Here the aim is to adjust the biaxial strain in the (10-10) plane until the in-plane stress of AlGaSbAs (R3m) comes within 0.20 GPa of -1.15 GPa. Each run is a calculation with PBEsol in VASP. Only the settings -2, -1, +1 and +2 % are available for the calculations.

We begin at +2 % and obtain 2.35 GPa. Our result is too high, and we use what is known to decide the next step. As more stretching needs more tensile stress, the appropriate setting is +1 %. With it we obtain 1.21 GPa. The last two runs define a straight line, which crosses the target at approximately -1.1 %. At the nearest available setting, -1 %, we obtain -1.27 GPa. The result meets the target of -1.15 GPa within the tolerance, and no further runs are needed.